**The band gap of crystals that contain phosphorus compared with a target value**

Among 12 crystals that contain phosphorus, a crystal with a band gap of 1.967 eV, within 0.060 eV, is sought. Calculations with mBJ in VASP are carried out for one candidate after another. The structures used here were obtained beforehand by relaxation with PBEsol.

The mean atomic mass of each candidate is already known and is listed below.

| candidate | mean atomic mass (u) |
|---|---|
| LuPO4 (P6_222) | 45.0 |
| Al2GaAs2P (P3m1) | 50.8 |
| Al3AsP2 (P3m1) | 36.3 |
| GaTlAsP (Pmm2) | 95.0 |
| BeGeAsP (I2_12_12_1) | 46.9 |
| Al5As2P3 (I-4m2) | 37.8 |
| AlCuSn2P4 (I-4) | 56.5 |
| Al4As3P (Amm2) | 45.5 |
| Al2AsP (Pmc2_1) | 40.0 |
| In2BAsP2 (Imm2) | 62.9 |
| Al2InP3 (I-4m2) | 43.6 |
| In4SbP3 (P-43m) | 84.2 |

The choice was guided by earlier results for crystals that contain phosphorus, in which the band gap is mostly smaller where the mean atomic mass is higher.

In2BAsP2 is calculated first. A band gap of 0.986 eV is obtained. The last value lies below the target. Moving to a lower mean atomic mass, AlCuSn2P4 (56.5 u) is calculated, and 1.216 eV is obtained. Since the value is too low, a candidate with a lower mean atomic mass is chosen. Al2GaAs2P (50.8 u) gives 1.998 eV. The target of 1.967 eV is matched within the tolerance by this crystal, and the search was closed after three runs.